This example searches among 14 crystals that contain gallium. The goal is a minimum direct gap of 1.034 eV, within 0.100 eV. Each run calculates one candidate with PBEsol in CP2K 2026.2. All structures were first relaxed. This was done with r2SCAN. The table lists the known mean atomic mass of each candidate.

```
candidate   structure  mean atomic mass (u)
Ga2O3            R-3c                  37.5
LaGa2BiO6       I-42m                  58.3
Al5GaN6          Amm2                  24.1
AlGaIn3P5         R3m                  59.6
AlGa5P6          C222                  46.8
GaInO3           C2/m                  46.5
LaLuGa2O6       I-42m                  54.9
Ga2O3             R3m                  37.5
AlGa2InP4          Cm                  50.6
Ga2O3           P-3m1                  37.5
Ga2O3            C2/m                  37.5
Li4AlGa3O8         P1                  24.5
InGaZnO4          R3m                  44.8
AlGa3SbAs3       Amm2                  72.8
```

To choose, we look at earlier results for crystals that contain gallium. There, a smaller minimum direct gap mostly goes with a higher mean atomic mass.

For Ga2O3 (C2/m), the first candidate, we get 2.164 eV. The result lies above the target. So we turn to AlGa2InP4, which has a higher mean atomic mass of 50.6 u. Its value is 1.008 eV. This matches the target of 1.034 eV, so this crystal is the answer.